# Which biaxial strain in the (001) plane gives CaLiN (Pnma) the maximum zone-centre phonon frequency without LO shift we want?

The goal is to find the biaxial strain in the (001) plane that brings the maximum zone-centre phonon frequency without LO shift of CaLiN (Pnma) to 667.1 cm⁻¹, with a tolerance of 3.0 cm⁻¹. Each run is a PBEsol calculation in VASP 6.6.1. Keep in mind that runs exist for -2, -1, 0, +1 and +2 % only.

The calculation at 0 % comes out at 625.6 cm⁻¹. The value lies below the target, and one run alone does not show the direction. So we also calculate at -1 % and get 645.1 cm⁻¹. The linear estimate from the last two runs is about -2.1 %. Of the available settings, -2 % is nearest. It gives 665.6 cm⁻¹. This is within the tolerance, so the search ends here.